The thickness of a film with (110) faces at which the surface energy of Mo (bcc) reaches 3.004 J/m² within 0.004 J/m² is sought. It is determined by PET-MAD-S 1.6 calculations with UPET. The settings available for runs are limited to 4.5, 8.9, 13.4 and 17.9 Å.

Starting at 4.5 Å, the result is 2.827 J/m².

A result below the target was obtained at the very first setting, which lay at one end of the range. Only one direction was therefore left open, and 8.9 Å was run next, giving 3.005 J/m². This result lies within the tolerance of the target value, so no further runs were made.